## Looking through films with (11-20) faces for the right electron affinity

Target: an electron affinity of 3.565 eV, within 0.060 eV, among 13 films with (11-20) faces. Each candidate is calculated separately with HSE06 in VASP. These runs start from structures that r2SCAN had already relaxed.

We already have the band gap for all candidates from earlier calculations:

```
candidate           crystal structure    film  band gap (eV)
Al3GaBiAs3(11-20)                 R3m  10.3 Å           0.90
Al5SbAs3P(11-20)                  R3m   8.1 Å           1.60
Sn3TeSeS(11-20)                  P3m1   6.4 Å           0.79
ZnSiO3(11-20)                     R3m   7.8 Å           4.62
CdPb4Te4S(11-20)                  R3m   6.6 Å           0.77
Al4Sb3As(11-20)                   R3m  10.7 Å           1.19
GaIn2Sb2As(11-20)                P3m1   4.4 Å           1.83
B5SbAs4(11-20)                    R3m   6.9 Å           1.12
Sc3AlN4(11-20)                   R-3m   7.7 Å           1.28
LaCuO2(11-20)                    R-3m   3.8 Å           3.63
Ga3In2SbAs4(11-20)                R3m   8.4 Å           1.62
Al5As3P2(11-20)                   R3m   7.9 Å           1.94
Zn2BeSe2S(11-20)                 P3m1   9.5 Å           3.32
```

Among films with (11-20) faces, a larger band gap has mostly gone with a smaller electron affinity in earlier results, so the search uses that as a guide.

Candidate 1 is Al4Sb3As(11-20), with an electron affinity of 4.172 eV.

Too high. Going to a larger band gap, I picked Al5As3P2(11-20) (1.94 eV), which gives 4.026 eV.

A straight line through the last two results puts the target at a band gap of about 4.31 eV. Among the remaining candidates, ZnSiO3(11-20) comes nearest, at 4.62 eV. It gives 3.546 eV.

This result fits, so this crystal is the answer and the search ends.